# Tuning the density of Al5GaSb4AsP (Pm) by biaxial strain in the (100) plane

We seek the biaxial strain in the (100) plane at which Al5GaSb4AsP (Pm) has a density of 4.09 g/cm³, to within 0.01 g/cm³. The density is calculated with PET-OMat-S using UPET. Consider only -0.75, 0, +0.75 and +1.5 %, since runs at any other setting are not possible here.

We begin at 0 % and obtain 4.05 g/cm³. With the value too low, the next setting is chosen on the side indicated by the fact that stretching a crystal usually lowers its density. This is -0.75 %, and the result is 4.09 g/cm³. The value 4.09 g/cm³ at -0.75 % satisfies the condition. The search ends after two runs.